For Rb3KNi2O4 (Amm2), we search for the biaxial strain in the (001) plane that brings the in-plane stress to 1.001 GPa, accepting any result within 0.100 GPa. All runs use SevenNet-l3i5 in SevenNet 0.13.0. Runs are available at -2.4, -1.2, +1.2 and +2.4 % and at no other settings.

The search opens with a run at -2.4 %, which gives -1.218 GPa. The value obtained so far is too low. Since more stretching needs more tensile stress, the next run uses +1.2 %, which gives 0.506 GPa. From the last two results, a linear estimate places the target at roughly +2.2 %. The run at +2.4 %, the nearest available setting, yields 0.952 GPa. This is within the tolerance, so the search is complete.